We want to find the pressure at which TiSi4C5 (R3m) attains a lattice parameter c of 38.184 Å, to within 0.020 Å. This is done with a series of calculations using LDA in Quantum ESPRESSO. The calculations, however, can only be carried out at 0, 2, 4 and 6 GPa, and at no other settings.

Starting at 0 GPa, we obtain 38.415 Å. The result up to this point is too high. It is known that pressure usually shortens the lattice parameters, so the setting has to be shifted accordingly, and with 2 GPa the calculation gives 38.301 Å. The linear estimate based on the two most recent runs is about 4.1 GPa. Since 4 GPa is the nearest setting available, we calculate there and find 38.191 Å. After three runs, the setting 4 GPa gives 38.191 Å, which satisfies the target of 38.184 Å.

To close this part, the table below summarizes every run in the sequence in which it was carried out.

```
pressure (GPa)   c (Å)
0               38.415
2               38.301
4               38.191
```